The aim is to identify which of 13 crystals that contain tungsten has a formation energy of -1.0802 eV/atom, within 0.0100 eV/atom. The formation energy is calculated for one candidate at a time with PET-OMAD-S+D3(BJ) in UPET. The table below lists the volume per atom of the candidates, as determined in earlier calculations.

```
candidate  structure  volume per atom (Å³)
WMoSe2S2        P3m1                17.535
W5Se4S6           Cm                17.496
W4TeS7          P3m1                17.258
WMo3S8         P-6m2                16.336
WSeS            C2/m                17.779
WMo2Se4S2         Cm                17.894
WMoSe4         P-6m2                18.751
W2Se3S         P-3m1                18.247
W2SeS3        Pmn2_1                17.157
WSeS             R3m                17.556
W4SeS7            Pm                16.832
WMoTeSe2S         Pm                19.377
WMoSe4          C2/m                18.744
```

In earlier results for crystals that contain tungsten, the volume per atom and the formation energy mostly rise together: a larger volume per atom goes with a higher formation energy. This trend is used in selecting the next candidate. Starting with WMoTeSe2S, a value of -0.5944 eV/atom was obtained. Since the value was above the target, WMo3S8 was tried next, with a smaller volume per atom of 16.336 Å³. The result was -1.0758 eV/atom. The target of -1.0802 eV/atom is thereby met within the tolerance, and this crystal is identified as the one sought.